# The mean nearest-neighbour distance of Si2Ge (Imm2) as a function of pressure: search for the target value

Sought is the pressure at which Si2Ge (Imm2) has a mean nearest-neighbour distance of 2.3649 Å, within 0.0008 Å. Calculations with r2SCAN in VASP are used. The settings available for runs are limited to 0, 0.5, 1 and 2 GPa.

The first run, at 0 GPa, gives 2.3686 Å. It is known that pressure usually brings the atoms closer together. With the current value too high, 0.5 GPa was therefore chosen next, and 2.3645 Å was obtained. With this, 2.3649 Å is matched within the tolerance after two runs, and the search is closed.